The task: find, among 12 crystals that contain indium, a crystal whose extinction coefficient at 193 nm equals 0.986 to within 0.050. r2SCAN calculations in VASP handle one candidate at a time. For each candidate, the table gives the minimum direct gap known from earlier calculations.

```
candidate            structure  minimum direct gap (eV)
InTe                    I4/mcm                    0.247
CuInS2                   P-4m2                    0.350
In3Os                 P4_2/mnm                    0.878
La2AlInO6                  R-3                    5.036
In2Te3                  I4_1md                    1.670
InAgSe2                  I-42d                    0.372
GaInAg2S4                I-42m                    0.855
In2O3                     R-3c                    1.815
LaInO3        cubic perovskite                    2.666
In2S3                       Cc                    2.105
Sc2In2P3F3                  C2                    0.865
MgZnGa2In2O8                Pm                    2.218
```

We let earlier results guide the choice: for crystals that contain indium, the extinction coefficient at 193 nm is mostly lower where the minimum direct gap is larger. The search begins with LaInO3 and obtains 1.421. The value lies above the target, so the next candidate has a larger minimum direct gap: La2AlInO6 at 5.036 eV, giving 0.998. This meets the target 0.986, so this crystal is the one we look for. The search ends after two runs.